Matching a wanted volume per atom within crystals of space group R-3m

We are looking among 12 crystals of space group R-3m for one with a volume per atom of 27.7 Å³, give or take 0.6 Å³. Each candidate is calculated separately with SCAN+rVV10 in VASP 6.6.1. This table gives the known mean atomic mass for every candidate.

\begin{tabular}{lr}
\hline
candidate & mean atomic mass (u) \\
\hline
CoCl2 & 43.28 \\
Sn2SeS & 87.11 \\
BaCN2 & 44.34 \\
YHfN2 & 73.85 \\
Zr2Ti2C3N & 41.03 \\
Zr2V2C3N & 41.80 \\
YAuO2 & 79.47 \\
HfTiN2 & 63.59 \\
AlAgS2 & 49.74 \\
Pb2SeS & 131.36 \\
MgCN2 & 16.08 \\
Al2CO & 20.49 \\
\hline
\end{tabular}

The choice follows a trend seen for crystals of space group R-3m. Earlier results show that a higher mean atomic mass mostly comes with a larger volume per atom. The first candidate is Sn2SeS, and its volume per atom comes out as 25.6 Å³. That is too low, so the next pick has a higher mean atomic mass: Pb2SeS, at 131.36 u. It gives 27.4 Å³. So this crystal is the one we were looking for.